## Finding a target band gap among crystals of space group I4_1/amd

The task: find, among 14 crystals of space group I4_1/amd, one with a band gap of 4.383 eV, to within 0.200 eV. Each candidate is calculated separately with PBEsol in Quantum ESPRESSO 7.5.

Earlier calculations give the mean nearest-neighbour distance of each candidate:

| candidate | mean nearest-neighbour distance (Å) |
|---|---|
| MoO2 | 1.9965 |
| CaCu2O2 | 1.9187 |
| CaCrSe4 | 2.3192 |
| Li3GaN2 | 1.9073 |
| YScN2 | 2.2693 |
| TaMo | 2.7661 |
| TiB2 | 1.9399 |
| ZrSiO4 | 1.7142 |
| ZnCu2O4 | 1.8506 |
| HfSiO4 | 1.7109 |
| Sc2O | 2.1803 |
| YAsO4 | 1.8125 |
| Al2Ir | 2.5837 |
| BaCu2O2 | 1.9792 |

We use a trend from earlier results. In crystals of space group I4_1/amd, the band gap is mostly smaller when the mean nearest-neighbour distance is larger.

The search begins with CaCrSe4, which gives 0.000 eV.

Since the result is too low, we choose a crystal with a smaller mean nearest-neighbour distance. This is HfSiO4, at 1.7109 Å. Its result is 5.511 eV.

A straight line through the last two results puts the target at a mean nearest-neighbour distance of about 1.8354 Å. Of the remaining candidates, ZnCu2O4 comes nearest (1.8506 Å). It gives 0.408 eV.

A straight line through the last two results reaches the target at a mean nearest-neighbour distance near 1.7418 Å. The closest candidate still left is ZrSiO4 (1.7142 Å), which gives 4.701 eV.

From a straight line through the two most recent points, a mean nearest-neighbour distance of about 1.7243 Å is expected to meet the target. Among those left, YAsO4 (1.8125 Å) is nearest, and its result is 3.750 eV.

Result: no match. By the search rule and the data so far, the mean nearest-neighbour distance should lie between 1.7142 Å and 1.8125 Å. The remaining candidates all fall outside this range. Closest result: ZrSiO4, with 4.701 eV.